Task: find the pressure at which CaLi2SiO4 (I-42m) has a lattice parameter c of 6.344 Å (tolerance 0.020 Å). Calculations are run with PBEsol in the unnamed code. The available settings are limited to 0, 2.5, 5, 7.5 and 10 GPa.

The first run is made at 10 GPa. Result: 6.112 Å. Because pressure usually shortens the lattice parameters, and the value obtained so far is too low, the search was moved to 7.5 GPa. This run gave 6.176 Å. By a straight line through the two latest results, the target lies at about 0.9 GPa. The run at 0 GPa, nearest to it, gives 6.441 Å. The last two runs, joined by a straight line, put the target near 2.7 GPa. At 2.5 GPa, the nearest available setting, 6.333 Å is obtained. Result accepted: 2.5 GPa gives 6.333 Å, after four runs in all.